The question here was which of the 15 sheets that contain chlorine reaches an electron affinity of 3.1 eV to within 0.1 eV. I used HSE06 in VASP 6.6.1 and calculated the candidates one after the other. For the geometry of each crystal I used structures relaxed earlier with PBE+D3(BJ). For each candidate, the band gap is known from earlier calculations, as shown in the following table.

<table>
<tr><th>candidate</th><th>form</th><th>band gap (eV)</th></tr>
<tr><td>CuTe2Cl</td><td>2 layers</td><td>1.41</td></tr>
<tr><td>CuCl</td><td>single layer</td><td>4.10</td></tr>
<tr><td>MgCdBr2Cl2</td><td>single layer</td><td>4.92</td></tr>
<tr><td>Bi4BrCl3O4</td><td>2 layers</td><td>3.47</td></tr>
<tr><td>InAgCl4</td><td>2 layers</td><td>3.38</td></tr>
<tr><td>CdCl2</td><td>turned 180°, Cl over Cl</td><td>5.23</td></tr>
<tr><td>InClO</td><td>2 layers</td><td>3.99</td></tr>
<tr><td>Mg2BrCl3</td><td>2 layers</td><td>6.76</td></tr>
<tr><td>ZrNCl</td><td>2 layers</td><td>2.86</td></tr>
<tr><td>AlCl3</td><td>2 layers</td><td>6.80</td></tr>
<tr><td>HfTiN2Cl2</td><td>single layer</td><td>2.20</td></tr>
<tr><td>LiBiCl4</td><td>single layer</td><td>3.84</td></tr>
<tr><td>Bi2PICl2</td><td>2 layers</td><td>1.61</td></tr>
<tr><td>Al2Cu2Bi2S3Cl8</td><td>single layer</td><td>2.33</td></tr>
<tr><td>MgCdCl4</td><td>single layer</td><td>5.69</td></tr>
</table>

My choice was guided by a trend in earlier results for sheets that contain chlorine: those with a larger band gap mostly have a smaller electron affinity. I started with LiBiCl4, which gave 4.3 eV. Since the result was above the target, I moved to a larger band gap and tried MgCdCl4 (5.69 eV), which gave 3.2 eV. This crystal matches the target of 3.1 eV within the tolerance, which ended my search.